Using VASP 6.6.1 with r2SCAN, we searched for the strain along [010] under uniaxial stress that brought the density of Ta3Nb2C5 (C2/m) to 11.66 g/cm³, within a tolerance of 0.01 g/cm³. Only the settings -1, 0, +1 and +2 % were available for the calculations.

The starting point was 0 %, with a result of 11.70 g/cm³.

It is known that stretching a crystal usually lowers its density. As the current value was too high, +1 % was tried next and yielded 11.64 g/cm³.

No available setting met the target. The target of 11.66 g/cm³ lay between the results for 0 % and +1 %, which are neighbouring settings, but neither result fell within the tolerance. The closest was +1 %, with 11.64 g/cm³. Linear interpolation between the two results placed the target at about +0.7 %.